The task is to determine the pressure that brings the lattice parameter c of TeI2 (rutile) to 3.99 Å, allowing a deviation of 0.01 Å. Each run is a PBE+D3(BJ) calculation in GPAW 26.7.0. Consider only 0, 0.5, 1 and 2 GPa, since runs at any other setting are not possible here.

A first calculation at 0 GPa gives 4.07 Å.

The value so far is too high. Since pressure usually shortens the lattice parameters, the next setting is 1 GPa. It gives 3.99 Å.

The tolerance is satisfied, and the search is complete.